### Identification among crystals of two elements of a crystal with a given density

The question addressed here is which of 11 crystals of two elements reaches a density of 2.19 g/cm³, with a tolerance of 0.50 g/cm³. It is answered by calculating the density with r2SCAN+rVV10 in VASP, candidate by candidate.

The following table lists the candidates together with their mean atomic mass, which is already known.

```
candidate  structure  mean atomic mass (u)
NbAg            R-3m                 100.4
BeCl2           Ibam                  26.6
Al2Ru         I4/mmm                  51.7
BSe             R-3m                  44.9
YSe        rock salt                  83.9
Ta3Pb          Pm-3n                 187.5
AlW             Cmmm                 105.4
SO2             Aea2                  21.4
NbAs          I4_1md                  83.9
NiW           P4/mmm                 121.3
HfO2       CdI2 type                  70.2
```

Previous results for crystals of two elements suggest that the density is mostly higher when the mean atomic mass is higher, and the candidates are chosen accordingly.

The initial calculation, for NbAs, returns 7.97 g/cm³. With the value too high, SO2 is chosen next for its lower mean atomic mass of 21.4 u. The calculation returns 2.15 g/cm³. This is close enough to the target of 2.19 g/cm³, and the search concludes with this crystal after two runs.